A crystal with a given ionisation energy among films with (100) faces that contain fluorine

Search over 9 films with (100) faces that contain fluorine for an ionisation energy of 8.773 eV within 0.100 eV. Method: PBE in VASP 6.6.1, one candidate per run. The table lists the band gap of every candidate, as known from earlier calculations.

| candidate | crystal structure | film | band gap (eV) |
|---|---|---|---|
| Na3HF2(100) | C2/m | 10.0 Å | 3.54 |
| CaCdF4(100) | Pmmn | 5.8 Å | 3.60 |
| Mg2HF3(100) | – | 9 Å, H at the surface | 4.43 |
| RbAlF4(100) | P4/mbm | 10.4 Å | 5.96 |
| AlFeF5(100) | Immm | 3.6 Å | 0.58 |
| MgZnF4(100) | Cmmm | 10.1 Å | 4.09 |
| BaZnPF(100) | P4/nmm | 4.2 Å | 1.22 |
| Sr2MgZnP2F2(100) | – | 8 Å, Mg at the surface | 0.78 |
| BiF3(100) | Pnma | 9.8 Å | 4.44 |

Earlier results for films with (100) faces that contain fluorine show that those with a larger band gap mostly have a higher ionisation energy. This guides the choice.

The first candidate is AlFeF5(100), with an ionisation energy of 5.546 eV. The result is too low. MgZnF4(100), with the larger band gap of 4.09 eV, follows and gives 8.741 eV. So this crystal is the one sought.